The biaxial strain in the (10-10) plane is to be found at which NaZr2BiO6 (R3) has a band gap of 3.171 eV, within 0.020 eV. Calculations are done with LDA in SIESTA 5.4.2. The crystal structures had been relaxed with a different method, r2SCAN, before these calculations. Runs are restricted to the settings -2, -1, 0, +1 and +2 %.

The first run is made at +2 %. Result: 3.325 eV. An extreme setting was used first and produced a result above the target. Only one side of the range is left to search. +1 % gave 3.252 eV.

A linear estimate from the last two runs puts the target near −0.1 %. The closest setting available is 0 %, which gives 3.171 eV. At 0 %, 3.171 eV is obtained, which meets the target of 3.171 eV. This took three runs in all.